Goal: a maximum zone-centre phonon frequency without LO shift of 244.22 cm⁻¹ (within 0.50 cm⁻¹) for MgAg2 (Immm), reached by changing the strain along [001] under uniaxial stress. Calculations were done with LDA in VASP. Only the settings -2.25, -1.5, -0.75 and 0 % were available for the runs.

Starting at 0 %, we obtained 237.70 cm⁻¹.

After the first run at the end of the range gave too low a value, the only settings left were on one side of it. We ran −0.75 % next. The result was 240.21 cm⁻¹.

Following a straight line through the last two points, the target should be reached near −1.95 %. We used −2.25 %, the nearest available setting, and obtained 248.30 cm⁻¹.

The last two runs, joined by a straight line, pointed to about −1.49 %. The next run was at −1.5 %, the nearest available setting, and gave 244.15 cm⁻¹.

This was within the tolerance, so the search ended after four runs.